This search looks for the share of O replaced by S at which the lattice parameter a of CaZnO2 (Pmmn) hits 3.234 Å to within 0.030 Å, using WC as implemented in SIESTA. Runs are possible only at 0, 25, 75 and 100 %.

We start at 100 % and get 3.761 Å. With the first run at an end of the range and its value too high, there is just one side left to search. Next in line is 25 %, giving 3.254 Å. That meets the target of 3.234 Å within the tolerance, so no further runs are needed.